Finding the pressure at which Li2TaNbO6 (R3) reaches a chosen band gap

For Li2TaNbO6 (R3), the question is what pressure gives a band gap of 3.53 eV, within 0.01 eV. Runs at different settings were calculated in SIESTA 5.4.2 with PBE. Calculations can only be carried out at the following settings: 0, 2, 4, 6 and 8 GPa.

The search starts at 0 GPa, where the result is 3.44 eV. Since the first result was too low and it came from the setting at the very end of the range, the search had to move in the only direction left. This led to 4 GPa, which gave 3.50 eV.

Drawing a straight line through the last two results puts the target at about 6.0 GPa. The closest available setting is 6 GPa, and there the value is 3.53 eV. This is within the tolerance of the target, so the search ends here.